### Finding a crystal with a set maximum zone-centre phonon frequency without LO shift among crystals of four elements

Target: a maximum zone-centre phonon frequency without LO shift of 301 cm⁻¹, with a tolerance of 30 cm⁻¹. Candidates: 12 crystals of four elements. Each is calculated in turn with LDA in SIESTA.

The candidates and their bulk modulus, as found in earlier calculations, are these:

```
candidate  structure  bulk modulus (GPa)
AlGaSbP         Pmm2                  68
AlIn2Sb2P      I-4m2                  56
Mg4HfSiO8      F-43m                 167
MgHg2AsP        P3m1                  71
Ca2MgAsN      P4/mmm                  79
PbBiClO2        Cmcm                  62
BaSrW2O8         I-4                  78
In4TeSe2S        R3m                  34
AlBAsN           R3m                 156
InBPN            R3m                 139
Mg2ZnCdO4     P4/mmm                 178
InSb2BrO4     P4/mmm                  91
```

We choose candidates with one rule in mind: in earlier results for crystals of four elements, those with a higher bulk modulus mostly had a higher maximum zone-centre phonon frequency without LO shift.

The first candidate is InBPN, with a maximum zone-centre phonon frequency without LO shift of 988 cm⁻¹. The last value is too high. A lower bulk modulus points to In4TeSe2S, at 34 GPa, which gives 255 cm⁻¹. The linear estimate from the last two results points to a bulk modulus near 41 GPa. The nearest remaining crystal is AlIn2Sb2P (56 GPa), which gives 335 cm⁻¹. The search ends here without a match. Going by the results so far and the rule that guided the search, the crystal we want should have a bulk modulus between 34 GPa and 56 GPa, but none of the untried candidates falls in that range. The closest result came from AlIn2Sb2P, at 335 cm⁻¹.